Using GFN1-xTB in tblite 0.8.0, I looked for the strain along [001] under uniaxial stress at which the uniaxial stress of B2AsN (P-4m2) equals −2.399 GPa to within 0.500 GPa. The settings available to me were limited to -1.6, -0.8, +0.8 and +1.6 %.

I started at −1.6 % and got −5.399 GPa. So far the value was too low. It is well established that more stretching needs more tensile stress, so the next setting to try was +0.8 %, and it gave 2.745 GPa. Drawing a straight line through the last two results, I expect the target near −0.72 %. I ran the closest available setting, −0.8 %, and got −2.710 GPa. This is within the tolerance, so the search is over.